We seek, among 12 crystals of space group R-3m, a crystal with a Debye temperature of 694.36 K to within 10.00 K. Each candidate is calculated in turn with PBE, using SIESTA.

As a starting point, the following table lists the volume per atom for each candidate, as known from earlier calculations.

| candidate | volume per atom (Å³) |
|---|---|
| BaSnS2 | 29.6 |
| SrCdF4 | 15.4 |
| NiO | 9.2 |
| MgAl | 19.6 |
| ZnCdO2 | 11.7 |
| LiCoO2 | 8.3 |
| CdSnS2 | 23.2 |
| YInN2 | 14.0 |
| GaInSb2 | 27.1 |
| Na2Sn2O3 | 19.3 |
| LaOF | 16.2 |
| NaHF2 | 12.5 |

Earlier results for crystals of space group R-3m show that those with a larger volume per atom mostly have a lower Debye temperature. This guides the choice among the candidates.

Taking LaOF as the first candidate, we obtain a Debye temperature of 387.97 K. This is too low, so a crystal with a smaller volume per atom comes next: LiCoO2, whose volume per atom is 8.3 Å³. It gives 694.21 K. The value lies within the tolerance, so this is the crystal the search was meant to find.